# Search over biaxial strain in the (100) plane for a target volume per atom in BaTi2PbO6 (Pmm2)

We have been determining, by calculation with PBE in ABINIT, which biaxial strain in the (100) plane gives BaTi2PbO6 (Pmm2) a volume per atom of 13.70 Å³ to within 0.05 Å³. Only the settings -3, -1.5, 0, +1.5 and +3 % were available for runs, and no values between them have been computed.

Our starting point was +3 %, where the calculation gave 14.52 Å³. Since stretching a crystal usually gives it more volume, and the value found so far was too high, the search shifted to +1.5 %, where the result was 14.25 Å³. The last two runs, joined by a straight line, point to about −1.6 %. At −1.5 %, the nearest setting we could use, the calculation gave 13.71 Å³. That is close enough to the target of 13.70 Å³, and no further runs were needed.

The runs discussed in this report are summarised below, arranged in the order in which they were performed.

```
strain (%)  volume per atom (Å³)
3                          14.52
1.5                        14.25
−1.5                       13.71
```